## Screening crystals of space group I-4m2 that contain selenium for a target volume per atom

The target was a volume per atom of 26.772 Å³, within 0.400 Å³. The candidates were 14 crystals of space group I-4m2 that contain selenium. I calculated one at a time, with PBE in Quantum ESPRESSO.

The table lists the mean atomic mass of each candidate. These values were known beforehand.

| candidate | mean atomic mass (u) |
|---|---|
| Zn5TeSe4 | 77 |
| Mg4CdSe5 | 60 |
| Ti4SeC | 47 |
| CaZrAu2Se4 | 105 |
| GeBiSbSe4 | 103 |
| Zn5TeSe2S2 | 68 |
| Zn5Se3S2 | 63 |
| Mg5Se3S2 | 42 |
| CdHg2Te2Se | 141 |
| Hg5Se3S2 | 130 |
| Zn4BeSe5 | 67 |
| ZnHg2Te2Se | 133 |
| Cd3SeS2 | 80 |
| Zn3Te2Se | 88 |

For crystals of space group I-4m2 that contain selenium, earlier results show a clear trend. A higher mean atomic mass usually means a larger volume per atom. So I picked candidates with that in mind. The first run was for CdHg2Te2Se. It gave a volume per atom of 34.689 Å³. That is too high, so I picked a crystal with a lower mean atomic mass: Cd3SeS2, at 80 u. It gave 27.320 Å³. From the last two results, a linear estimate suggests a mean atomic mass of about 75 u. So I ran Zn5TeSe4, whose mean atomic mass of 77 u is closest. That gave 24.646 Å³. I stopped the search after three runs. We were aiming at 26.772 Å³, and the crystal did not turn up. From the results and the search rule, its mean atomic mass should be between 77 u and 80 u. There is no untried candidate in that range. The nearest result was for Cd3SeS2, at 27.320 Å³.